Finding the share of Mg replaced by Ba that gives MgO (rock salt) a target density

For MgO (rock salt), find the share of Mg replaced by Ba that gives a density of 5.651 g/cm³, within 0.100 g/cm³. Method LDA, program Quantum ESPRESSO. Settings other than 0, 25, 50, 75 and 100 % cannot be run.

Beginning at 0 %: 3.713 g/cm³. Too low at the first run, which used the outermost setting. The next run therefore uses 50 % and gives 4.963 g/cm³. A straight line through the last two runs reaches the target near 78 %. The nearest available setting is 75 %, which gives 5.625 g/cm³. This lies within tolerance. No further runs are needed.